Which of 16 crystals of space group I-4 has a lattice parameter a of 4.993 Å, within 0.050 Å? To find out, the lattice parameter a was calculated for one candidate after another with mBEEF in VASP 6.6.1.

The mean atomic mass was already available for all the candidates and is listed below.

| candidate | mean atomic mass (u) |
|---|---|
| LiGaSnS4 | 46.2 |
| Be2GeSnAs4 | 63.6 |
| GaAg2BSe4 | 76.5 |
| BeAg2GeS4 | 53.2 |
| GaAuSnS4 | 73.4 |
| SnSiO4 | 35.1 |
| MnAlCdAgO4 | 45.8 |
| HfZnCu2Se4 | 85.9 |
| NaGaSnS4 | 48.5 |
| TiSiO4 | 23.3 |
| SiPbO4 | 49.9 |
| GaAgSnS4 | 60.6 |
| HfSnS4 | 70.9 |
| Al2CuAgTe4 | 92.0 |
| SiGeO4 | 27.5 |
| Cu2ZnSnSe4 | 78.4 |

Earlier results for crystals of space group I-4 show that those with a higher mean atomic mass mostly have a larger lattice parameter a, and this was used to guide the choice of candidates.

1. The first candidate is GaAg2BSe4, and its lattice parameter a comes out as 5.891 Å.
2. The value is above the target, so the next candidate has a lower mean atomic mass. This is SiGeO4 (27.5 u), which gives 4.973 Å.

The result is within the tolerance of the target, which means this is the crystal being looked for. The search took two runs.